To find the biaxial strain in the (0001) plane that brings the minimum direct gap of WMoTe2Se2 (P-6m2) to 0.648 eV within 0.020 eV, runs with PBE in SIESTA 5.4.2 are made at several settings. Prior to the calculations, PBE+D3(BJ) was used to relax the crystal structures. Runs could be performed at -1.2, 0, +1.2 and +2.4 % and at no other settings.

At 0 %, the first run yields 0.798 eV. The value exceeds the target, and with only one run the direction is unknown. A second run at +2.4 % gives 0.525 eV. The last two runs, joined by a straight line, point to about +1.3 %. The closest available setting, +1.2 %, gives 0.652 eV. Since this is within the tolerance of the target value, the search was complete after three runs.